**Screening crystals that contain zirconium by band gap**

Among 8 crystals that contain zirconium, one with a band gap of 3.84 eV is sought, within 0.10 eV. The candidates are calculated one by one with G0W0@PBE in ABINIT. Before these calculations, all structures had been relaxed with PBEsol. Below is the mean atomic mass of each candidate, known before the search.

```
candidate         structure  mean atomic mass (u)
ZrHfO4               P4/mmm                 55.62
ZrPtGe         half-Heusler                119.64
CaZrO3     cubic perovskite                 35.86
ZrTeO4                 Cmmm                 47.14
ZrTiO4                P-4m2                 33.85
ZrTiO4                 Cmmm                 33.85
ZrSO                 P4/nmm                 46.43
ZrNiSn         half-Heusler                 89.54
```

Among crystals that contain zirconium, a higher mean atomic mass usually goes with a smaller band gap. The search uses this to pick the next candidate.

1. The search starts with ZrTeO4. The result is 1.88 eV.
2. The last result is too low. A lower mean atomic mass should help, so ZrTiO4 (P-4m2) (33.85 u) is calculated. It gives 3.86 eV.

This crystal is the one that was searched for.